### A target formation energy among crystals that contain silicon

The task: find one of 11 crystals that contain silicon whose formation energy is -0.47 eV/atom, within 0.10 eV/atom. We calculate candidates one by one with LDA in VASP 6.6.1.

Here is the volume per atom of each candidate, as known from earlier calculations.

```
candidate    structure  volume per atom (Å³)
MgZnSi2O6           R3                  8.71
ThSi2         I4_1/amd                 19.79
Ti3Co3Si2Ge        P-6                 12.49
Zr2SiGeO8          I-4                  9.89
SiGe3Sn2          P3m1                 25.77
TiPdPt2Si4          Pm                 14.74
Zr2HfTiSi4        Pmm2                 16.46
ZrTiW2Si4         Pmm2                 15.17
Si14SnPb         P-42m                 21.47
Si5GeN8             Pm                 10.61
RuSi         rock salt                 14.03
```

The choice follows a trend from earlier results for crystals that contain silicon: a larger volume per atom mostly comes with a higher formation energy.

First we calculate MgZnSi2O6. We get -2.88 eV/atom. Below the target. Next comes ThSi2, with a larger volume per atom of 19.79 Å³. It gives -0.66 eV/atom. A straight line through the two latest results points to a volume per atom near 20.74 Å³. The remaining candidate closest to this is Si14SnPb (21.47 Å³). The calculation yields 0.12 eV/atom. We stop the search after three runs. The results and the rule behind the search say that the wanted crystal should have a volume per atom between 19.79 Å³ and 21.47 Å³. None of the untried candidates lies there. Among the crystals tried, ThSi2 comes closest, at -0.66 eV/atom.